# Finding the strain along [1-100] under uniaxial stress that gives WN2 (P-6m2) a wanted volume per atom

For WN2 (P-6m2), we search for the strain along [1-100] under uniaxial stress that yields a volume per atom of 9.719 Å³, allowing a deviation of 0.008 Å³. Each trial is a calculation with PBE in VASP 6.6.1. For this question we are restricted to runs at -1, 0, +1 and +2 %.

We begin at 0 %, where the calculation yields 9.659 Å³. The result up to this point is too low. It is known that stretching a crystal usually gives it more volume, so the setting has to be shifted accordingly, and with +1 % the calculation gives 9.715 Å³. This lies within the tolerance of the target, so the search ends here.